**Crystals that contain tellurium screened for a target Young's modulus**

Among 9 crystals that contain tellurium, one is sought with a Young's modulus of 44 GPa, within 2 GPa. Since each Young's modulus must be calculated with PET-MAD-S 1.6 in UPET, the candidates are taken one by one. The following table gives the volume per atom of the candidates, as obtained in earlier calculations.

```
candidate       structure  volume per atom (Å³)
In2TeS               Fdd2                29.448
Hg3SnTe2Se2          Pmmm                26.950
KLaTe2               R-3m                39.042
Na4MgTe2BrCl         I4mm                26.332
Cd5PbTe6             C2/m                29.235
Sn4Te3SeS4            R3m                28.193
Cu3AgHg2Sn2Te8         C2                31.285
Sc4Te3Se             C2/m                24.232
Cd6TeSeS4              Cm                22.005
```

Earlier results for crystals that contain tellurium show that those with a larger volume per atom mostly have a lower Young's modulus. This guides the choice of the next candidate.

For Hg3SnTe2Se2, taken first, the result is 47 GPa.

The result exceeds the target. The next candidate therefore has a larger volume per atom: Cd5PbTe6 (29.235 Å³), which gives 57 GPa.

The result for Cd5PbTe6 moved away from the target, against the rule of thumb, so the volume per atom is not all that counts. The search continues. Since the value lies above the target, Cu3AgHg2Sn2Te8 follows, with its larger volume per atom of 31.285 Å³. It yields 44 GPa.

With this value the target of 44 GPa is met within the tolerance, and this crystal is taken as the one sought.